Among 12 crystals of four elements, we look for a crystal whose band gap equals 2.8 eV within 0.1 eV. Each candidate is calculated in turn with N12-SX in VASP 6.6.1. We use crystal structures that were previously relaxed with r2SCAN. The table collects the mean atomic mass of the candidates, which we know before starting.

\begin{tabular}{lr}
\hline
candidate & mean atomic mass (u) \\
\hline
TaVSi2As2 (P4mm) & 73 \\
TiWSiC (R3m) & 68 \\
TaNbIn2O8 (P2) & 53 \\
In2BAsP2 (Cm) & 63 \\
ScGaCu2S4 (I-42m) & 46 \\
NiPd2RuSi4 (Pm) & 61 \\
CaAlPO (P6\_3mc) & 29 \\
SrCaNi8Sn4 (I422) & 77 \\
CaAlBiO (P6\_3mc) & 73 \\
CaAlAsO (P6\_3mc) & 39 \\
CaAlSbO (P6\_3mc) & 51 \\
SrCaPd8Sn4 (I422) & 104 \\
\hline
\end{tabular}

Among crystals of four elements, a higher mean atomic mass mostly goes with a smaller band gap in earlier results. We use this trend to choose the next candidate.

The first candidate, In2BAsP2, gives 0.8 eV. The value falls short of the target, and we choose CaAlAsO, whose mean atomic mass is lower at 39 u. It gives 2.9 eV. The result identifies this crystal as the one sought.